The question addressed is which pressure gives Sr2ZrHfO6 (Pmm2) a change in volume per atom of -4.8 % to within 0.2 %. The answer comes from a series of PBEsol calculations in VASP. Runs are possible only at the following settings: 3, 6, 9 and 12 GPa.

Starting at 3 GPa, the workflow obtains -1.8 %. With the starting setting at the edge of what is available and its result above the target, the search can only proceed in one direction. It moves to 6 GPa, where the calculation returns -3.4 %. A straight line through the last two runs reaches the target at about 8.6 GPa. The nearest available setting is 9 GPa, which gives -4.9 %. Since the result falls inside the tolerance, the search is complete after three runs.